Tuning the volume per atom of Si7C (P-43m) by strain along [001] under uniaxial stress

Using Tersoff in LAMMPS 22 Jul 2025, we search for the strain along [001] under uniaxial stress that gives Si7C (P-43m) a volume per atom of 17.079 Å³, within 0.009 Å³. Only the settings 0, +1, +2 and +3 % were available for the calculations.

The search begins at 0 %, with a result of 16.960 Å³. The value so far is too low. Since stretching a crystal usually gives it more volume, the next setting should lie on the side that corrects this, so we try +1 %, which gives 17.019 Å³. A linear estimate from the last two runs puts the target near +2.0 %, so we run at +2 %, the closest setting available, and get 17.078 Å³. Since the result now agrees with the target within the tolerance, no further runs are needed.

To keep track of them, the runs are listed here in the same order in which they were done.

```
strain (%)  volume per atom (Å³)
0                         16.960
1                         17.019
2                         17.078
```